InTe (I4/mcm): the share of In replaced by Ga that gives a volume per atom of 28.81 Å³ within 0.30 Å³ is sought. Each run uses MACE-MPA-0 in MACE 0.3.16. The available settings are 0, 25, 50, 75 and 100 %, and no others can be run.

Starting at 0 %: 33.86 Å³.

Run one sat at the edge of the available settings and came out too high. With one side left to search, 50 % is next. Result: 31.29 Å³.

Drawing a line through the last two results gives about 98 %. At 100 % the result is 28.69 Å³.

This result is close enough to 28.81 Å³, and the search ends.